# Screening crystals that contain aluminium by effective hole mass

Which of 10 crystals that contain aluminium has an effective hole mass of 0.55 mₑ, within 0.03 mₑ? The effective hole mass is calculated with optB88-vdW in SIESTA for one candidate at a time.

Listed below is the band gap of each candidate, taken from earlier calculations.

\begin{tabular}{lrr}
\hline
candidate & structure & band gap (eV) \\
\hline
AlGaInP3 & P3m1 & 0.8 \\
Al5As3P2 & R3m & 1.6 \\
AlGa2P3 & P6\_3mc & 1.4 \\
AlGa2N3 & P6\_3mc & 2.3 \\
AlIn4P5 & R3m & 0.7 \\
Al2GaInN4 & Pm & 1.7 \\
YScAl2O6 & P-3m1 & 3.9 \\
Sc3AlN4 & Imm2 & 0.9 \\
Ga3AlN4 & Cm & 2.2 \\
LiLu4AlS8 & F-43m & 1.1 \\
\hline
\end{tabular}

For crystals that contain aluminium, earlier results indicate that the effective hole mass is mostly larger where the band gap is larger. The search uses this as a guide.

The search starts with AlGa2P3, which gives 0.27 mₑ.

Too low a result calls for a larger band gap, and Ga3AlN4, with 2.2 eV, gives 0.46 mₑ.

By a linear estimate from the last two results, the target corresponds to a band gap of about 2.6 eV. The closest remaining candidate, AlGa2N3 at 2.3 eV, gives 0.55 mₑ.

Since this is within the tolerance of the target value, this crystal is the one that was looked for, found after three runs.